## Finding a target Drude plasma energy among crystals of space group Cmcm

Goal: among 11 crystals of space group Cmcm, one with a Drude plasma energy of 6.34 eV, within 0.20 eV. I run PBE in VASP 6.6.1 on the candidates one after the other.

The volume per atom for every candidate is known from previous runs. Here they are:

```json
[
  {"candidate": "TiSi2", "volume per atom (Å³)": 14.344},
  {"candidate": "CaSi", "volume per atom (Å³)": 23.805},
  {"candidate": "ZrSi2", "volume per atom (Å³)": 16.807},
  {"candidate": "HfSi2", "volume per atom (Å³)": 16.388},
  {"candidate": "CaSn", "volume per atom (Å³)": 30.758},
  {"candidate": "CaGe", "volume per atom (Å³)": 25.132},
  {"candidate": "SrPd", "volume per atom (Å³)": 27.833},
  {"candidate": "MoB", "volume per atom (Å³)": 10.412},
  {"candidate": "Mg", "volume per atom (Å³)": 22.874},
  {"candidate": "Ru2Re", "volume per atom (Å³)": 14.117},
  {"candidate": "BaGe", "volume per atom (Å³)": 33.874}
]
```

Earlier results for crystals of space group Cmcm show that those with a larger volume per atom mostly have a lower Drude plasma energy. I use this to choose the next candidate.

1. For CaSi, the first candidate, the result is 2.95 eV.
2. Below target. Next candidate: Ru2Re, volume per atom 14.117 Å³, which is smaller. It gives 6.45 eV.

Good enough: this crystal meets the target, and it took two runs.